Among 10 crystals of four elements, we seek a crystal whose band gap equals 4.1 eV to within 0.1 eV. Candidates are calculated one after the other with WC, using Quantum ESPRESSO. The formation energy of each candidate is known from earlier calculations and is listed in the following table.

```
candidate          formation energy (eV/atom)
LiMgAuSn (F-43m)                      -0.4485
SrMg2AsP (P3m1)                       -0.9853
BaSbClO2 (Cmcm)                       -2.1359
La2AlInO6 (R-3)                       -2.9450
NaRePb2O6 (Fm-3m)                     -1.4343
K2GaAgF6 (Fm-3m)                      -2.3813
MgPbSeS (P3m1)                        -0.7650
NaLiZnS2 (I-4m2)                      -1.0450
NaAgIBr (R3m)                         -0.9179
Nb4TlO5F (P4/mmm)                     -2.1910
```

In earlier results for crystals of four elements, the formation energy and the band gap mostly move in opposite directions, a higher formation energy corresponding to a smaller band gap. This trend directs the search.

The search begins with SrMg2AsP. Its band gap is 1.3 eV. Being below the target, the result points to a crystal with a lower formation energy. For La2AlInO6, with -2.9450 eV/atom, the calculation gives 4.1 eV. The crystal sought has thereby been found, after two runs in total.